### Finding a crystal with a given bulk modulus among crystals that contain scandium

We want a crystal among 11 crystals that contain scandium whose bulk modulus is 195 GPa to within 4 GPa. Each candidate is calculated separately with PET-OMAD-S in UPET.

Each candidate's formation energy is already available from earlier calculations, as shown here.

| candidate | formation energy (eV/atom) |
|---|---|
| YSc4InN6 (C2/m) | −1.65 |
| Sc2TaNbN4 (P3m1) | −1.79 |
| ScIn2N3 (P3m1) | −0.58 |
| Sc3InN4 (Pm-3m) | −1.48 |
| ScAlN2 (R-3m) | −1.67 |
| ScTi6V (P-6m2) | 0.11 |
| YSc2AlN4 (C2/m) | −1.71 |
| YScN2 (P2/m) | −1.93 |
| ScIn5N6 (Cm) | −0.30 |
| ScGaIn2N4 (R-3m) | −0.44 |
| ScInN2 (R3m) | −0.87 |

Earlier calculations on crystals that contain scandium show formation energies and bulk moduli mostly moving in opposite directions: a higher formation energy tends to come with a lower bulk modulus. The search relies on this. For ScInN2, the first candidate, the calculated bulk modulus is 136 GPa. To raise the value, the next choice has a lower formation energy: Sc2TaNbN4, with −1.79 eV/atom, giving 252 GPa. A straight line through the two latest results reaches the target at a formation energy near −1.34 eV/atom. Sc3InN4 has the closest formation energy of the remaining crystals, −1.48 eV/atom, and yields 198 GPa. That matches the target of 195 GPa, and the search among the crystals stops here.